The aim is to identify, among 12 crystals of space group Fdd2, a crystal whose maximum atomic spin moment is 4.08 μB within 0.20 μB. Candidates are calculated sequentially with PBE+U, using VASP 6.6.1.

Values of volume per atom for the candidates, as obtained in earlier calculations, are collected below.

```
candidate,volume per atom (Å³)
Na2FeGe2O6,14.71
BaVOF4,15.10
Ni2Te2O9,12.75
Gd2Al2Ga,22.89
SrEu2As4,28.47
Mn3SnSeO8,14.07
V2CdAs2O10,12.45
V2Te2O9,14.08
K2NiSi2O6,15.21
Rb2CoC2O6,16.74
Rb2KCo2O4,17.01
V2MnP2O10,11.17
```

For crystals of space group Fdd2, earlier results indicate that the maximum atomic spin moment is mostly larger where the volume per atom is larger. This trend is used to select the next candidate. Starting with K2NiSi2O6, the calculated maximum atomic spin moment is 1.80 μB. With the value too low, the next choice is Rb2KCo2O4, whose volume per atom of 17.01 Å³ is larger. The calculation gives 2.88 μB. Since the value falls short of the target, the search moves to a larger volume per atom and takes Gd2Al2Ga (22.89 Å³). Its result is 7.05 μB. With a target of 4.08 μB, the search yields no match after three runs. The results and the guiding rule indicate a volume per atom between 17.01 Å³ and 22.89 Å³ for the wanted crystal, but the untried candidates all lie outside this interval. The result nearest to it was that of Rb2KCo2O4, 2.88 μB.